At what biaxial strain in the (001) plane does the strain normal to the plane of MgCd2HgSe4 (I-42m) reach 3.366 %, within 0.300 %? We answer this with PET-MAD-S 1.6 calculations in UPET 0.3.1. Runs are limited to -2.4, -1.2, +1.2 and +2.4 %, and no intermediate settings are available.

We begin at +2.4 %, which gives -3.418 %. Physically, a crystal that is stretched in a plane usually gets thinner across it. As the value so far is too low, the next run was made with -1.2 %, which yields 1.652 %. Drawing a straight line through the two most recent points gives about -2.4 % for the target. The closest setting we can use is -2.4 %, and it yields 3.331 %. With this, the target of 3.366 % is met within the tolerance, and the search stops here.